Which of 10 crystals of space group Fmmm reaches a volume per atom of 11.2 Å³, to within 1.0 Å³? Candidates are calculated in turn with PET-OMat-S in UPET.

The table gives the known mean atomic mass of every candidate.

```
candidate  mean atomic mass (u)
FeCoB                     41.86
ReW2                     184.63
InTlAsBr                 118.51
Fe3Ni2                    56.98
CoPdB                     58.72
W2Mo3                    131.11
MgAl3B8                   15.98
InTlAsI                  130.26
InTlAsCl                 107.39
Rb2Bi3                   159.58
```

Within crystals of space group Fmmm, those with a higher mean atomic mass have mostly shown a larger volume per atom in earlier results, and the selection follows this rule.

The search opens with InTlAsBr, at 30.9 Å³. Since the result exceeds the target, the next choice is MgAl3B8, whose mean atomic mass of 15.98 u is lower. It yields 8.7 Å³. A linear estimate from the last two results places the target near a mean atomic mass of 27.53 u. The closest remaining candidate is FeCoB (41.86 u), which yields 8.8 Å³. With the result below the target, the search moves to a higher mean atomic mass and takes Fe3Ni2 (56.98 u), which gives 11.3 Å³. This is the crystal sought, and the search ends.